The aim is to find which of 10 crystals that contain sulfur has an effective electron mass of 0.27 mₑ, within 0.01 mₑ. The effective electron mass is calculated for one candidate at a time with r2SCAN in VASP.

Earlier calculations give the following values of band gap for the candidates.

| candidate | band gap (eV) |
|---|---|
| Cd10Te3Se5S2 (Pm) | 0.728 |
| Zn5Cd3S8 (P3m1) | 1.705 |
| SrHfS3 (P4mm) | 1.052 |
| Mg3Zn3Se4S2 (Pmn2_1) | 2.662 |
| In2SeS (Pmn2_1) | 1.558 |
| Al2TeS2 (I4_1md) | 3.105 |
| Bi4Se3SI4 (Pm) | 1.894 |
| CsLuS2 (R-3m) | 2.433 |
| Mg2Ge2SeC2S (Fmm2) | 0.776 |
| BeSO4 (F-43m) | 6.759 |

The choice was guided by earlier results for crystals that contain sulfur, among which those with a larger band gap mostly also have a larger effective electron mass.

Starting with Cd10Te3Se5S2, the calculated effective electron mass is 0.10 mₑ.

This is too low, so a crystal with a larger band gap is next: CsLuS2, whose band gap is 2.433 eV. It gives 0.45 mₑ.

A linear estimate from the last two results points to a band gap of about 1.556 eV. The closest remaining candidate is In2SeS, with 1.558 eV, which gives 0.33 mₑ.

A straight line through the last two results suggests a band gap near 1.121 eV. Of those remaining, SrHfS3 (1.052 eV) is closest, and it gives 0.27 mₑ.

This is within the tolerance, and the search ended after four runs with this crystal.